Finding the share of S replaced by Se at which GeSnS4 (I-4) has a desired mean nearest-neighbour distance

To establish the share of S replaced by Se at which the mean nearest-neighbour distance of GeSnS4 (I-4) equaled 2.30 Å to within 0.01 Å, a series of PBEsol calculations was run in VASP 6.6.1. Only the settings 0, 25, 50, 75 and 100 % were available for the calculations.

A first calculation was performed at 75 % and yielded 2.33 Å.

The value so far was too high, so a second calculation was performed at 25 % to determine the direction. This gave 2.28 Å.

A linear estimate from the last two runs placed the target near 45 %. The run at 50 %, the closest available setting, yielded 2.31 Å.

With this value within the tolerance, the search ended.